Which of 13 crystals of space group Pm-3m has a transverse speed of sound of 1.557 km/s, within 0.100 km/s? The transverse speed of sound is calculated with PET-OMAD-S in UPET, one candidate at a time. The mean nearest-neighbour distance of each candidate, taken from earlier calculations, is listed below.

| candidate | mean nearest-neighbour distance (Å) |
|---|---|
| ScTi3N4 | 2.1292 |
| NaLi3H4 | 2.1296 |
| Zr3HfC4 | 2.3273 |
| Ta4C3N | 2.2119 |
| La3AlN | 2.7429 |
| Ca4SeS3 | 2.8464 |
| K3AgBr4 | 3.1501 |
| SrCa3F8 | 2.3723 |
| Pb4TeS3 | 3.0380 |
| SrCa3S4 | 2.8644 |
| K4HCl3 | 3.0812 |
| Zr3HfCN3 | 2.2829 |
| Ti3AlC | 2.2416 |

The selection was guided by earlier results for crystals of space group Pm-3m, according to which those with a larger mean nearest-neighbour distance mostly have a lower transverse speed of sound. Ta4C3N is calculated first: 3.200 km/s. Since the result is too high, La3AlN follows, its mean nearest-neighbour distance being larger at 2.7429 Å. It gives 2.275 km/s. Too high. Next is Pb4TeS3, whose mean nearest-neighbour distance is larger (3.0380 Å). Result: 1.748 km/s. From a straight line through the latest two points, a mean nearest-neighbour distance of about 3.1450 Å is expected. K3AgBr4 (3.1501 Å) is calculated next: 1.528 km/s. This result meets the target of 1.557 km/s, so the crystal sought has been found, after four runs.